# Searching crystals that contain aluminium for a target density

Among 13 crystals that contain aluminium, we seek one whose density is 6.155 g/cm³ within 0.100 g/cm³, calculating candidates one by one with PBE in VASP 6.6.1. For all candidates, the mean atomic mass is available beforehand:

```
candidate,structure,mean atomic mass (u)
Sc3Al2N5,R-3m,25.9
AlGa4SbAs4,Imm2,72.7
AlN,wurtzite,20.5
Sc2Al5BN8,P3m1,21.7
YAl4GaN6,P3m1,29.2
AlGa4Sb4P,Cm,82.4
Al3GaSbAs2P,Amm2,56.7
HfMn4Al8,I4/mmm,47.2
TiNbAl6,P4/mmm,37.8
Al2In2As3P,Fmm2,67.4
Al6CoPt5,Cmmm,99.7
AlN,rock salt,20.5
Al4BiAs3,P-4m2,67.7
```

For crystals that contain aluminium, earlier results link a higher mean atomic mass with a higher density in most cases, which indicates where to look next.

Al3GaSbAs2P comes first and gives 3.858 g/cm³. The next candidate, AlGa4Sb4P, has a higher mean atomic mass of 82.4 u, chosen because the last result was too low. Its result is 4.881 g/cm³. A value that is too low calls for a higher mean atomic mass, so Al6CoPt5, whose mean atomic mass is 99.7 u, is calculated next, giving 11.540 g/cm³. After three runs, the search stops short of its aim. The accumulated results and the guiding rule place the mean atomic mass of the wanted crystal between 82.4 u and 99.7 u. None of the remaining candidates lies in that interval, and the nearest value obtained was 4.881 g/cm³, for AlGa4Sb4P.